Which of 14 crystals that contain oxygen has an elastic constant C11 of 309 GPa, within 8 GPa? To find out, we run SevenNet-l3i5 calculations in SevenNet, one candidate per run.

We can write down the formation energy for each candidate, since earlier calculations already give it:

| candidate | structure | formation energy (eV/atom) |
|---|---|---|
| LaZnSbO | P4/nmm | -1.7679 |
| AlGaHg2O4 | P-3m1 | -1.4603 |
| Sr2CaTa3O9 | P4/mmm | -2.8296 |
| Li2NbAsO6 | R3 | -1.9642 |
| LaTiBiO6 | P312 | -2.3343 |
| Zn3CdO4 | P-43m | -1.3015 |
| ZnCd2CuO4 | P3m1 | -0.9051 |
| Sr3LiTaO6 | R-3c | -2.8289 |
| NaYGe2O6 | P4/mmm | -2.0675 |
| Na2CuO2 | I4/mmm | -1.0609 |
| La3TiAl2O9 | P4/mmm | -3.2607 |
| TiIn3O6 | R3 | -1.8608 |
| Ba2ScSbO6 | P4/mmm | -2.5875 |
| Nb3SnPb2O9 | P4/mmm | -1.8855 |

So for crystals that contain oxygen, earlier results say the formation energy and the elastic constant C11 mostly move in opposite directions. A higher formation energy tends to mean a lower elastic constant C11, and we pick on that basis. We start with Li2NbAsO6, whose elastic constant C11 comes out as 206 GPa. The result lies below the target. The next candidate therefore has a lower formation energy, namely Sr3LiTaO6 at -2.8289 eV/atom, and gives 166 GPa. Here the rule of thumb fails, since Sr3LiTaO6 ends up further from the target, so something besides the formation energy plays a part. Since the result was too low, we chose La3TiAl2O9, with a lower formation energy (-3.2607 eV/atom). Its result was 312 GPa. So the search is over, since this crystal is the one being looked for.